Among 9 crystals that contain sulfur, a crystal with an effective hole mass of 0.27 mₑ, within 0.03 mₑ, is sought. Each effective hole mass comes from a PBEsol calculation in FLEUR, done one candidate after another. The crystal structures had been relaxed with PBE+D3(BJ) before these calculations.

Each candidate's band gap, known from earlier calculations, is given in the following table.

| candidate | structure | band gap (eV) |
|---|---|---|
| HfSnSe3S | P3m1 | 0.406 |
| MoS2 | R3m | 0.706 |
| WMoSe2S2 | P-6m2 | 0.579 |
| HgS | P3_221 | 1.240 |
| Sc2Zn2S5 | P-3m1 | 1.110 |
| InSbS3 | C2/m | 0.914 |
| Zr2SeS3 | P3m1 | 0.319 |
| GaInSeS | R3m | 0.444 |
| MoS2 | P6_3/mmc | 0.727 |

The choice is guided by earlier results for crystals that contain sulfur: those with a larger band gap mostly have a larger effective hole mass.

1. First, Sc2Zn2S5 is calculated, giving 1.01 mₑ.
2. Too high. Next comes HfSnSe3S, whose band gap is smaller at 0.406 eV, and it gives 0.56 mₑ.
3. Since the result is too high, Zr2SeS3 is chosen for its smaller band gap (0.319 eV). It gives 0.28 mₑ.

With the target of 0.27 mₑ met within the tolerance, this crystal is the one that was looked for.